The question is which of 10 crystals that contain calcium has a maximum zone-centre phonon frequency without LO shift of 699.05 cm⁻¹, within 20.00 cm⁻¹. Candidates were calculated one after another with MACE-MPA-0 using MACE. The volume per atom of each candidate, as known from earlier calculations, is listed in the following table.

<table>
<tr><th>candidate</th><th>structure</th><th>volume per atom (Å³)</th></tr>
<tr><td>CaPbO2</td><td>Pmma</td><td>17.1</td></tr>
<tr><td>Ba2CaZr3O9</td><td>Cmmm</td><td>15.1</td></tr>
<tr><td>CaMnS3</td><td>P6_3mc</td><td>20.1</td></tr>
<tr><td>Ca2FeMoBi4</td><td>P-4m2</td><td>26.7</td></tr>
<tr><td>CaLiNbPbO6</td><td>F-43m</td><td>14.1</td></tr>
<tr><td>CaYScO4</td><td>I4mm</td><td>13.7</td></tr>
<tr><td>Ca2ZrPbO6</td><td>Fm-3m</td><td>14.9</td></tr>
<tr><td>CaYGaO4</td><td>I4mm</td><td>12.3</td></tr>
<tr><td>Ca2ScTaO6</td><td>Pmm2</td><td>13.6</td></tr>
<tr><td>CaTe4S</td><td>Cmcm</td><td>37.2</td></tr>
</table>

For crystals that contain calcium, earlier results indicate that the maximum zone-centre phonon frequency without LO shift is mostly lower where the volume per atom is larger. This was taken into account when the candidates were chosen.

The search was begun with CaMnS3, for which 348.60 cm⁻¹ was obtained.

As the value fell short of the target, CaYGaO4, whose volume per atom is smaller at 12.3 Å³, was calculated next and gave 705.75 cm⁻¹.

With this, the sought crystal was found after two runs in total.